At what biaxial strain in the (0001) plane does the density of Li2TaNbO6 (R3) come to 5.86 g/cm³, within 0.02 g/cm³? To answer this, we carried out PET-OMAD-S calculations with UPET 0.3.1. Runs could be performed only at 0, +1.2, +2.4 and +3.6 %.

We started at 0 %, which gives 6.07 g/cm³.

At this point the value is too high. It is known that stretching a crystal usually lowers its density. Following this, we chose +1.2 %, which gives 5.97 g/cm³.

A straight line through the last two runs reaches the target at about +2.5 %. The nearest available setting is +2.4 %, which gives 5.87 g/cm³.

The result falls within the tolerance, which completes the search after three runs.